This search looked for the share of S replaced by Se at which AlAgS2 (P3m1) had a lattice parameter a of 3.518 Å, within 0.003 Å. All runs used r2SCAN0 in the unnamed plane-wave code. Only the settings 0, 5.56, 12.5 and 25 % were accessible to the calculations.

A first run was made at 12.5 %. It gave 3.533 Å. Because the value was too high and one run could not tell the direction, the next run was placed at 5.56 %. It gave 3.519 Å. With this result inside the tolerance, the search was complete after two runs.